Which share of Li replaced by Na gives Cs2Li2SiO4 (P-1) a Young's modulus of 35.6 GPa, to within 0.8 GPa? This is determined by calculations with MACE-MPA-0 in MACE. Only the settings 25, 50, 75 and 100 % are available for runs.

At 25 %, the result is 40.6 GPa.

Because the first run sat at the edge of the range and its value was too high, the search can only move in one direction. 50 % is next and yields 35.1 GPa.

That meets the target of 35.6 GPa. Search complete.

By interpolation, the setting for exactly 35.6 GPa is about 47.7 %.